We look for the biaxial strain in the (0001) plane that gives GeC (wurtzite) a band gap of 2.44 eV, within 0.01 eV. Each run is a PBEsol+D3(BJ) calculation in PySCF 2.15.1. Before these calculations, the structures were relaxed with a different method, PBEsol. Only the settings -1, 0, +1 and +2 % can be used for the runs.

Run 1 is at +2 %. We get 2.23 eV. The first run used the setting at one end of the range, and its value is too low. Only settings on one side are left. The next run uses 0 %. It gives 2.44 eV. That meets the target of 2.44 eV. No more runs are needed.